The task is to find the biaxial strain in the (0001) plane that brings the density of MgSc7 (P-6m2) to 3.15 g/cm³, within 0.01 g/cm³, with LDA calculations in VASP. No settings other than -2.4, -1.2, 0, +1.2 and +2.4 % were accessible to the calculations.

The first run, at -2.4 %, gives 3.25 g/cm³. The result is too high, and because stretching a crystal usually lowers its density, the search moves to 0 %, where the value is 3.15 g/cm³. This is close enough to the target, and two runs suffice.